The question was at which biaxial strain in the (10-10) plane the volume per atom of KSnAs (P6_3mc) reached 32.612 Å³, within 0.090 Å³. It was answered with r2SCAN calculations in VASP. Runs were available for -2, -1, 0, +1 and +2 %, and only for these.

The search began at 0 %, which gave 31.672 Å³. The result up to this point was too low, and stretching a crystal usually gives it more volume. The search accordingly moved to +1 %, where the value was 32.133 Å³. A straight line through the last two runs reached the target at about +2.0 %. The nearest available setting was +2 %, which gave 32.601 Å³. The search ended here, since the result was within the tolerance.